A crystal with a given effective hole mass among crystals of space group Pmm2

Goal: an effective hole mass of 1.04 mₑ ± 0.04 mₑ among 10 crystals of space group Pmm2. Candidates are calculated one by one (PBEsol, VASP 6.6.1). Each candidate's minimum direct gap, taken from earlier calculations, is listed below.

```
candidate	minimum direct gap (eV)
Cd4Te3Se	0.47
Ga5InP6	1.37
Mg2ZnHgTe3S	0.61
Al2GaBN4	2.92
BeCd2HgTe4	0.59
ScHf2AuO6	1.81
YAgSO	1.05
Al2GaBP4	0.70
SrHfTiSnO6	2.57
Al2GaBAs4	0.66
```

The choice is guided by earlier results for crystals of space group Pmm2: a larger minimum direct gap mostly means a larger effective hole mass.

1. ScHf2AuO6 comes first and yields 1.86 mₑ.
2. Above the target, so a smaller minimum direct gap is needed: Cd4Te3Se, at 0.47 eV, gives 0.13 mₑ.
3. A straight line through the last two results puts the target at a minimum direct gap of about 1.17 eV. Nearest among those left is YAgSO (1.05 eV), which gives 1.03 mₑ.

This matches 1.04 mₑ within the tolerance, so this crystal is the one looked for.